**The hunt for a set mean nearest-neighbour distance among crystals that contain cobalt**

There are 12 crystals that contain cobalt to choose from, and the target is a mean nearest-neighbour distance of 2.5902 Å, within 0.0100 Å. Each candidate gets its own PBEsol calculation in VASP. The mean atomic mass of every candidate is already known and is listed below.

<table>
<tr><th>candidate</th><th>mean atomic mass (u)</th></tr>
<tr><td>Al8Co3Pt5 (Pmmm)</td><td>85.50</td></tr>
<tr><td>InCoNi2Bi (P3m1)</td><td>100.02</td></tr>
<tr><td>MnCo3Ni (R3m)</td><td>58.09</td></tr>
<tr><td>Hf4Co4Si7 (I4/mmm)</td><td>76.42</td></tr>
<tr><td>TiCo2Cu (P3m1)</td><td>57.32</td></tr>
<tr><td>CoNiPt2Si4 (Pm)</td><td>77.52</td></tr>
<tr><td>ZrCo2 (cubic Laves)</td><td>69.70</td></tr>
<tr><td>Co7Ni (Pmm2)</td><td>58.90</td></tr>
<tr><td>VCo3Ni2SiGe2 (Pm)</td><td>57.61</td></tr>
<tr><td>Al8CoNiRh2Ru4 (Cmmm)</td><td>58.97</td></tr>
<tr><td>FeCo4Pt3 (I4/mmm)</td><td>109.60</td></tr>
<tr><td>Mg5CoO6 (P3m1)</td><td>23.04</td></tr>
</table>

A useful pattern holds for crystals that contain cobalt in earlier results: a higher mean atomic mass mostly comes with a larger mean nearest-neighbour distance.

The first candidate is MnCo3Ni, and its mean nearest-neighbour distance comes out as 2.4110 Å. Since the value is below the target, Al8Co3Pt5 follows, its mean atomic mass of 85.50 u being higher. It returns 2.5443 Å. By a linear estimate from the last two results, the target lies near a mean atomic mass of 94.94 u. The closest remaining candidate is InCoNi2Bi, at 100.02 u, which yields 2.4672 Å. Here InCoNi2Bi goes the wrong way, which shows that mean atomic mass is not the whole story. The search continues. To bring the value up, a crystal with a higher mean atomic mass is chosen: FeCo4Pt3, at 109.60 u. It gives 2.5921 Å. That matches the target of 2.5902 Å, so this crystal is the one sought.